We want the share of Sb replaced by P at which GaIn3Sb4 (Amm2) has a Young's modulus of 82 GPa. A deviation of up to 2 GPa is acceptable. The calculations use MACE-MPA-0 in MACE. Only the settings 0, 25, 50, 75 and 100 % are open to us.

We begin at 75 %. The result is 70 GPa. We are below the target. To learn the direction, a second run is needed. At 25 % it gives 51 GPa. The last step made things worse. Going to 100 % instead, on the other side, gives 81 GPa. The target was 82 GPa. This result lies within the tolerance, so we stop after three runs.